Target: a density of 4.88 g/cm³ for AlIn2As3 (I-4m2), within 0.01 g/cm³, to be reached by adjusting the biaxial strain in the (110) plane. Runs use PBE in VASP 6.6.1. Calculations are available at -3.6, -2.4, -1.2 and 0 % and at no other settings.

A first calculation at −1.2 % yields 4.92 g/cm³. Current result too high, and stretching a crystal usually lowers its density, so the search moves to 0 %. Result: 4.86 g/cm³. The target of 4.88 g/cm³ is bracketed by −1.2 % and 0 %, adjacent settings whose results both fall outside the tolerance. The nearer one is 0 % (4.86 g/cm³). By straight-line interpolation the target would be reached at about −0.4 %.